### Finding the share of Bi replaced by Sb that gives LaBi (rock salt) a target maximum zone-centre vibration frequency

We want the maximum zone-centre vibration frequency of LaBi (rock salt) to come to 120.1 cm⁻¹, give or take 0.7 cm⁻¹, and we look for the share of Bi replaced by Sb that does this. Each run is a PET-OMat-S calculation in UPET. We can only run the calculation at the following settings: 0, 25, 50, 75 and 100 %.

The starting run at 0 % comes out at 112.5 cm⁻¹. With the first run at one end of the range giving too low a value, the search can only continue toward the other end. The next step is 25 %, which yields 115.5 cm⁻¹. From the last two runs, a straight line suggests 63 %. We take the nearest available setting, 75 %, and obtain 122.2 cm⁻¹. Fitting a straight line through the last two results gives about 59 %. The next run is at 50 %, as close as we can get, and it gives 118.7 cm⁻¹. Here the search ends without a match. The results for 50 % and 75 % lie on either side of 120.1 cm⁻¹, and both are outside the tolerance. The better of the two is 50 %, at 118.7 cm⁻¹. Linear interpolation puts the target at about 60 %.

For reference, all of these runs are collected here in the order they were carried out.

```
share replaced (%)  max. vibration at Γ (cm⁻¹)
0                                        112.5
25                                       115.5
75                                       122.2
50                                       118.7
```